The target is a density of states near the Fermi level of 0.72 states/eV per atom for RuAs (Pnma), with a tolerance of 0.01 states/eV per atom. The strain along [001] under uniaxial stress is varied, and each setting is calculated with PBEsol in VASP. Only the values -3, -2, -1 and 0 % can be sampled in the calculations.

At 0 %, the first run gives 0.65 states/eV per atom. Run one used the outermost setting, and the value came out too low. The remaining settings are all on one side. The search moved to −1 %. This run gave 0.68 states/eV per atom.

From a straight line through the last two points, the target lies at about −2.3 %. The run at −2 % gives 0.72 states/eV per atom. This result lies close enough to the target of 0.72 states/eV per atom. The search stops after three runs.